The search covers 11 films that contain iron. Its aim is a net spin moment per atom of 2.40 μB, within 0.06 μB. Each step is one calculation with r2SCAN in VASP 6.6.1. Before these calculations, all structures were relaxed with PBEsol. The density of states near the Fermi level of every candidate is known from earlier calculations. It is listed below.

| candidate | crystal structure | film | DOS within 0.2 eV of the Fermi level (states/eV per atom) |
|---|---|---|---|
| FeB(001) | Cmcm | 5.9 Å | 0.5 |
| FeNi2Pd2Pt(100) | C2 | 8.7 Å | 0.8 |
| FeCo2Si(110) | Heusler | 3.9 Å | 0.7 |
| FeNi2Pt(110) | Pmmm | 6.3 Å | 0.8 |
| FePd(110) | P4/mmm | 9.4 Å | 0.7 |
| MnFe(110) | CsCl type | 5.9 Å | 0.9 |
| Fe2BiAs3(100) | – | 10 Å, Bi at the surface | 0.6 |
| FeNi3(111) | Cu3Au type | 8.1 Å | 0.6 |
| AlFe3Co2(110) | P4/mmm | 7.9 Å | 0.7 |
| GaFe3(0001) | P6_3/mmc | 8.2 Å | 0.7 |
| LaFeGe3(100) | I4mm | 8.6 Å | 0.4 |

The choice of candidate follows a rule for films that contain iron. In earlier results, a higher density of states near the Fermi level mostly came with a larger net spin moment per atom.

Candidate one is GaFe3(0001). The calculated value is 1.88 μB.

The target is higher. Hence FeNi2Pd2Pt(100) is tried, whose density of states near the Fermi level is higher at 0.8 states/eV per atom. Its value is 0.97 μB.

The calculation for FeNi2Pd2Pt(100) did not bring the target closer. Clearly the density of states near the Fermi level does not decide alone. The search continues. A result that is too low calls for a higher density of states near the Fermi level. The candidate MnFe(110) has 0.9 states/eV per atom. It yields 2.42 μB.

This is the crystal sought. The search stops after three runs.